Which of 11 crystals of the NiAs type has a Fermi velocity of 10.66 ×10⁵ m/s within 0.30 ×10⁵ m/s? Candidates calculated in turn with LAK using VASP. Structures relaxed beforehand with r2SCAN.

Mean atomic mass is available for every candidate:

| candidate | mean atomic mass (u) |
|---|---|
| PdGe | 89.5 |
| NbS | 62.5 |
| AuSn | 157.8 |
| CoAs | 66.9 |
| CoSb | 90.3 |
| CoP | 45.0 |
| CoSi | 43.5 |
| PtSb | 158.4 |
| PtSn | 156.9 |
| CuSn | 91.1 |
| PtGe | 133.9 |

Among crystals of the NiAs type, those with a higher mean atomic mass have mostly had a higher Fermi velocity in earlier results, so the search uses mean atomic mass as a guide.

Began with NbS, which gives 5.53 ×10⁵ m/s.

To bring the result up, AuSn is calculated next, with a higher mean atomic mass of 157.8 u. It gives 11.84 ×10⁵ m/s.

Linear estimate: mean atomic mass about 140.0 u. Closest remaining candidate PtGe (133.9 u): 9.10 ×10⁵ m/s.

Estimate by straight line: mean atomic mass ≈ 147.5 u. Next PtSn (156.9 u): 10.85 ×10⁵ m/s.

Accepted as the crystal looked for. Total: four runs.